The task is to find the shear strain between [11-20] and [0001] that brings the minimum optical phonon frequency of NbN (WC type) to 497.9 cm⁻¹ within 2.0 cm⁻¹. To this end, calculations were performed with SOGGA in VASP 6.6.1. Calculations can be carried out only at the following settings: 0, +1.2, +2.4 and +3.6 %.

The initial run was made at +1.2 % and produced 525.3 cm⁻¹. To determine the direction of change, given that the value is too high, a second run was made at 0 %. It produced 532.6 cm⁻¹.

The last step went in the wrong direction, so the next run was made on the other side, at +2.4 %. It gave 511.9 cm⁻¹. On a straight-line estimate through the last two results, the target lies at about +4.0 %. The next run was therefore made at +3.6 %, the nearest possible setting, and gave 496.7 cm⁻¹. The search is therefore complete, having required four runs in total.